**Progress on finding a wanted net spin moment per atom among sheets that contain tellurium**

This report follows a search among 9 sheets that contain tellurium. The target is a net spin moment per atom of 0.724 μB within 0.030 μB, and we calculate each candidate with r2SCAN in VASP.

Earlier calculations give the mean nearest-neighbour distance for each candidate, as the table lists.

| candidate | mean nearest-neighbour distance (Å) |
|---|---|
| HfVTe2Se2 | 2.641 |
| Cr2PTe2 | 2.573 |
| CuMoTeO6 | 1.849 |
| HfVTe2S2 | 2.565 |
| MnBi2Te4 | 3.000 |
| HfVTeSeS2 | 2.521 |
| Hf2V2Te3SeS4 | 2.529 |
| CrTe2 | 2.715 |
| Hf2V2TeSe3S4 | 2.478 |

Among sheets that contain tellurium, a larger mean nearest-neighbour distance mostly goes with a larger net spin moment per atom, according to earlier results. The search uses this to pick candidates. The search begins with Hf2V2Te3SeS4. Its net spin moment per atom is 0.210 μB. Too low. We therefore turn to MnBi2Te4, whose mean nearest-neighbour distance is larger at 3.000 Å, and obtain 0.714 μB. This crystal is the one the search looks for, so it ends here.